Exercise: which of 12 crystals that contain carbon has a density of 3.232 g/cm³, within 0.500 g/cm³? The density is calculated one candidate at a time with r2SCAN in the unnamed code.

The table lists the known mean atomic mass of every candidate.

```
candidate           mean atomic mass (u)
WC (Amm2)                             98
La2FeCo2C (Immm)                      77
KCdCO3F (P-6m2)                       33
HfC (rock salt)                       95
ZrC (rock salt)                       52
HfC (WC type)                         95
Ta2C (CdI2 type)                     125
Ti4AlC3 (P6_3/mmc)                    32
ScCrC2 (P6_3/mmc)                     30
Sc2C (R-3m)                           34
TaC (rock salt)                       96
SiC5N8 (Pm)                           14
```

Earlier results for crystals that contain carbon show that those with a higher mean atomic mass mostly have a higher density. This guides the choice of the next candidate.

1. A first calculation, for HfC (WC type), yields a density of 12.090 g/cm³.
2. The value exceeds the target, so the choice moves to a lower mean atomic mass. Ti4AlC3 (32 u) gives 4.385 g/cm³.
3. Drawing a straight line through the last two points gives a target mean atomic mass of about 23 u. The candidate closest to this is ScCrC2, with 30 u. It yields 4.908 g/cm³.
4. The rule of thumb fails for ScCrC2: its result is further from the target. The mean atomic mass does not account for everything, so the search goes on. To bring the value down, the next pick had a lower mean atomic mass. It was SiC5N8, whose mean atomic mass was 14 u, and the result was 3.491 g/cm³.

The search therefore ends with this crystal.